The strain along [0001] under uniaxial stress at which LuSc3Al2Ga2O12 (R3) reaches a chosen band gap

The band gap of LuSc3Al2Ga2O12 (R3) depends on the strain along [0001] under uniaxial stress, and the task is to find the setting at which it equals 4.48 eV within 0.01 eV. All calculations use revTPSS in VASP. The crystal structures used here had been relaxed beforehand with PBE. Only the settings -1.2, 0, +1.2 and +2.4 % are available for the runs.

As a starting point, a run at 0 % yields 4.42 eV. This falls short of the target. To learn which way the setting has to go, a second run is made at +2.4 %, giving 4.23 eV. A straight line through the last two results reaches the target at about -0.8 %. The nearest available setting is -1.2 %, which gives 4.48 eV. This is within the tolerance, and the search ends here after three runs.